### Crystals that contain iron screened by Fermi velocity

PBEsol calculations in Quantum ESPRESSO, done one candidate at a time, are used to find which of 13 crystals that contain iron has a Fermi velocity within 0.1 ×10⁵ m/s of 3.4 ×10⁵ m/s. We already have the mean atomic mass for each crystal, as follows.

| candidate | mean atomic mass (u) |
|---|---|
| MnFeNiPd (Pmmm) | 69.0 |
| FeNiPt (Imm2) | 103.2 |
| TiAlFe2 (Heusler) | 46.6 |
| Fe2CoNi (R-3m) | 57.3 |
| FeSi (P6_3/mmc) | 42.0 |
| Fe2CoNi (Cmmm) | 57.3 |
| Fe2CoNi (P2/m) | 57.3 |
| FeSi2 (P4/mmm) | 37.3 |
| FePd3 (Cmmm) | 93.8 |
| V2FeSi (Heusler) | 46.5 |
| Fe3Pt (R-3m) | 90.7 |
| HfFe2W (P4/mmm) | 118.5 |
| FePd3 (C2/m) | 93.8 |

For crystals that contain iron, earlier results suggest that the Fermi velocity is mostly higher where the mean atomic mass is higher. We use this as a guide.

First, MnFeNiPd is calculated, with a result of 3.1 ×10⁵ m/s. The value is too low. FePd3 (Cmmm), whose mean atomic mass is higher at 93.8 u, comes next and gives 3.2 ×10⁵ m/s. Because the last result is too low, the next choice is FeNiPt, a crystal with a higher mean atomic mass (103.2 u). It gives 3.5 ×10⁵ m/s. This crystal therefore meets the target of 3.4 ×10⁵ m/s, and the search is complete.